The aim is to find, among 16 point defects in crystals that contain oxygen, a crystal whose change in volume per atom is 8.61 % to within 0.80 %. Candidates are calculated one after another using PBE in ABINIT. The table below lists the distance to the site's neighbours of each candidate, taken from previous calculations.

\begin{tabular}{lrrr}
\hline
candidate & crystal structure & defect & mean distance to neighbours (Å) \\
\hline
Al2O3 & R-3c & Si-doped, cell of 40 atoms & 2.048 \\
MgZnO2 & P4/mmm & 25\% In & 2.242 \\
SiO2 & C2 & 25\% Ga & 1.843 \\
ZnO & zinc blende & 25\% Cl & 2.505 \\
SnO2 & P4\_2/mnm & Bi-doped, cell of 24 atoms & 2.205 \\
TiSiO4 & Pmn2\_1 & 12.5\% As & 2.523 \\
K2TaNbO6 & Fm-3m & Hg-doped, cell of 30 atoms & 2.872 \\
MgZn3O4 & Pm & 12.5\% N & 1.978 \\
LiTaO3 & R-3 & 25\% W & 2.001 \\
HfO2 & P4\_2/nmc & 25\% N, +1\% biaxial strain in the (001) plane & 2.152 \\
PbTiO3 & P4mm & 16.7\% N, +0.5\% biaxial strain in the (001) plane & 1.868 \\
Ba2PbO4 & I4/mmm & 25\% F & 2.492 \\
SiGe3O8 & C2/m & 16.7\% Ga & 1.970 \\
Ga2InCuO4 & P-6m2 & 25\% As & 2.791 \\
GaInCu2O4 & P-3m1 & 25\% Cl & 2.121 \\
Ta2O5 & Cmmm & 20\% N & 2.087 \\
\hline
\end{tabular}

For point defects in crystals that contain oxygen, previous results indicate that the change in volume per atom is mostly larger where the distance to the site's neighbours is larger. The choice of candidates is guided accordingly.

The search starts with TiSiO4 with 12.5% As, and the result is 11.55 %. The last value being too high, Ba2PbO4 with 25% F follows, with a smaller distance to the site's neighbours of 2.492 Å. It returns 8.60 %. With this result inside the tolerance, the crystal is identified and the search stops.